Calculations with PBEsol in VASP are used to determine the biaxial strain in the (001) plane at which the mean nearest-neighbour distance of ZrSi2SnO8 (Immm) equals 1.7831 Å, within 0.0050 Å. Calculations are available only at the following settings: -4.5, -3, -1.5 and 0 %.

The first run, at 0 %, gives 1.8450 Å. It is known that stretching a crystal usually moves its atoms apart. As the value was too high, the search moved to -1.5 %, and the result was 1.8209 Å.

A straight line through the last two runs reaches the target at about -3.9 %. The nearest available setting is -4.5 %, which gives 1.7734 Å. Since the results at -4.5 % and -1.5 % bracket the target, a run is made at -3 %, which lies between them. It gives 1.7970 Å. The target of 1.7831 Å falls between the results for -4.5 % and -3 %, which are neighbouring settings. Both results miss it by more than the tolerance. The nearest is -4.5 %, which gives 1.7734 Å. On a straight line between the two, the target corresponds to roughly -3.9 %.